### Selection by work function among films with (100) faces that contain antimony

Among 11 films with (100) faces that contain antimony, one with a work function of 2.752 eV, within 0.050 eV, is sought. The work function is calculated for one candidate at a time at the PBEsol level with the unnamed code. Values of the mean nearest-neighbour distance from earlier calculations are given below for all candidates.

| candidate | crystal structure | film | mean nearest-neighbour distance (Å) |
|---|---|---|---|
| LaScSb(100) | I4/mmm | 6.7 Å | 3.0722 |
| Sn3Pb2Sb5(100) | – | 15 Å, Pb at the surface | 3.0217 |
| Th2Sb3P(100) | – | 9 Å, P at the surface | 2.9083 |
| Ga2Pd4PbSb(100) | – | 7 Å, Pb at the surface | 2.5333 |
| PaSb2(100) | P4/nmm | 6.4 Å | 3.0145 |
| K11Ba6Na4Sb9(100) | – | 9 Å, Na at the surface | 3.4357 |
| Cu3SbSe4(100) | I-42m | 8.4 Å | 2.3682 |
| InSb(100) | I-4m2 | 11.6 Å | 3.0184 |
| Ga3Sb2N(100) | I-4m2 | 3.9 Å | 2.2471 |
| YScSb(100) | P4/nmm | 6.4 Å | 3.0104 |
| CaSb2(100) | Cmcm | 9.1 Å | 2.9928 |

Among films with (100) faces that contain antimony, a smaller work function has mostly been found together with a larger mean nearest-neighbour distance in earlier work. The selection is guided accordingly.

Calculation of the first candidate, PaSb2(100), gives 3.875 eV. The value exceeds the target, so a candidate with a larger mean nearest-neighbour distance is chosen. For K11Ba6Na4Sb9(100) (3.4357 Å), 2.751 eV is obtained. This crystal is therefore the one sought, and the search was ended after two runs.